Elastic constant C11 as a selection criterion for crystals of space group P4/mmm

Calculations with SevenNet-l3i5 in SevenNet 0.13.0 are carried out on 12 crystals of space group P4/mmm, one at a time, to find one with an elastic constant C11 of 276.0 GPa, within 9.0 GPa.

For all candidates, the mean nearest-neighbour distance has already been calculated. The values are collected below.

```
candidate   mean nearest-neighbour distance (Å)
K2ReCl2F4                                2.4522
MnZn2Cu                                  2.6362
Mn3Co2Ni                                 2.4944
Sr3Nb2SnO9                               2.2163
Al6CuW                                   2.7414
Ca3MnO4                                  2.3179
Hg4Te2SeS                                2.8852
MnFe6Co                                  2.4573
Al2GaF9                                  1.8335
Ba2NbBiO6                                2.2833
Na2TaNbO6                                2.1608
Ca2TiRuO6                                2.1005
```

In earlier results for crystals of space group P4/mmm, those with a larger mean nearest-neighbour distance have mostly shown a lower elastic constant C11. The search makes use of this relation when selecting candidates.

The first candidate is Ca3MnO4, whose elastic constant C11 comes out as 201.5 GPa.

Since the result falls short of the target, the next candidate should have a smaller mean nearest-neighbour distance. Ca2TiRuO6, at 2.1005 Å, is selected and yields 277.8 GPa.

This is the crystal that was sought, and the search concludes here.